## Required share of Cu replaced by Ag for a target lattice parameter a in Cu2GeS3 (Imm2)

This memo tracks a search on Cu2GeS3 (Imm2). The share of Cu replaced by Ag is varied until the lattice parameter a is 6.793 Å within 0.030 Å. All runs use PET-OMAD-S in UPET 0.3.1. Runs are possible at 0, 25, 50, 75 and 100 % only.

The first run is at 100 %. It gives 6.969 Å. Run one was made at an extreme setting and came out too high. That leaves settings on one side only. 50 % is next, with a result of 6.686 Å.

A linear estimate puts the target near 69 %. The run at 75 %, the nearest available, gives 6.792 Å. The target was 6.793 Å. This result is within the tolerance, so the search stops.